For InAs (zinc blende), the ionisation energy depends on the thickness of a film with (110) faces. The aim is an ionisation energy of 4.858 eV, within 0.010 eV. We calculate it with PBE in the unnamed plane-wave code. Runs are possible at 4.4, 6.6, 8.7 and 10.9 Å, and at no other setting.

The search starts at 4.4 Å, which gives 5.101 eV. The value from the first run is too high. That run used the outermost setting, so nothing lies further in that direction. We therefore turn to 8.7 Å, and obtain 4.905 eV. The value approached the target without reaching it. We therefore go on to 10.9 Å, which yields 4.853 eV. That value falls within the tolerance, and the search stops here.